# HfTa3NbC5 (I4mm): determination of the biaxial strain in the (100) plane that yields a specified strain normal to the plane

Calculations with PBEsol in VASP were used to establish at which biaxial strain in the (100) plane the strain normal to the plane of HfTa3NbC5 (I4mm) comes to -0.899 %, with a tolerance of 0.090 %. Calculations are available only at -1.5, -0.75, +0.75 and +1.5 %.

Starting at +0.75 % gave -0.442 %. As the result is too high and a crystal that is stretched in a plane usually gets thinner across it, the search was moved accordingly. With +1.5 %, -0.869 % was obtained. This lies within the tolerance, and the search was completed.